## Search among films that contain gallium for a wanted electron affinity

Calculations with PBEsol in Quantum ESPRESSO 7.5 were run one candidate at a time to find which of 12 films that contain gallium had an electron affinity of 4.085 eV, within 0.040 eV.

The table below gives the band gap for each candidate, taken from calculations made earlier.

| candidate | crystal structure | film | band gap (eV) |
|---|---|---|---|
| AlGa2InSb4(11-20) | P3m1 | 4.4 Å | 1.34 |
| GaInP2(11-20) | P3m1 | 8.0 Å | 1.62 |
| Ga2In3As2P3(010) | Imm2 | 8.2 Å | 0.84 |
| AlGa3As2P2(010) | Cm | 5.9 Å | 0.25 |
| Al2Ga2InP5(100) | I-4m2 | 3.9 Å | 1.67 |
| AlGa4AsP4(100) | Imm2 | 7.8 Å | 1.07 |
| Ga3In3SbAs5(100) | – | 12 Å, Sb at the surface | 0.91 |
| Li2AlGaO4(010) | C2/m | 5.7 Å | 3.08 |
| Ga2AsP(100) | P-4m2 | 9.8 Å | 0.70 |
| AlGaPN(11-20) | – | 8 Å, N at the surface | 0.17 |
| Ga2In3P5(100) | I-4m2 | 8.0 Å | 1.11 |
| GaInBi2(11-20) | P3m1 | 6.9 Å | 0.24 |

For films that contain gallium, earlier results had shown that the band gap and the electron affinity mostly moved in opposite directions, with a larger band gap giving a smaller electron affinity. We relied on this when choosing.

First, AlGa2InSb4(11-20) was calculated, giving an electron affinity of 3.826 eV. The result was below the target, and we moved to a smaller band gap with Ga3In3SbAs5(100) (0.91 eV), which gave 3.967 eV. From the last two results, a linear estimate pointed to a band gap of about 0.55 eV. Among the remaining candidates, Ga2AsP(100) was closest, with 0.70 eV, and its result was 4.348 eV. Drawing a straight line through the last two results gave a band gap of about 0.84 eV for the target. We chose Ga2In3As2P3(010), whose band gap of 0.84 eV was nearest among those left, and obtained 4.085 eV. This was the crystal in question, found after four runs.